## Selection of crystals of space group P6_3mc by minimum direct gap

The aim was to find which of 13 crystals of space group P6_3mc had a minimum direct gap of 2.28 eV, within 0.20 eV. The minimum direct gap was calculated for one candidate at a time with PBE in SIESTA.

Known values of mean atomic mass for the candidates are listed below.

| candidate | mean atomic mass (u) |
|---|---|
| PH4F | 9 |
| LiCoO2 | 24 |
| CdS | 72 |
| Si2GeC3 | 27 |
| Cd3Te2Se | 112 |
| BaGeO3 | 52 |
| BaIn2SbP | 104 |
| MgS | 28 |
| NaCdP | 55 |
| CdPbSeS | 108 |
| SiGe6O8 | 39 |
| MgTe | 76 |
| H4NF | 6 |

The choice of the next candidate was guided by earlier results for crystals of space group P6_3mc: in these, a higher mean atomic mass was mostly found together with a smaller minimum direct gap.

The first candidate was Cd3Te2Se, with a minimum direct gap of 0.38 eV. Being too low, this pointed to a crystal with a lower mean atomic mass. The choice was MgTe, with 76 u, and it gave 2.41 eV. This was the crystal that had been looked for, and the search ended after two runs.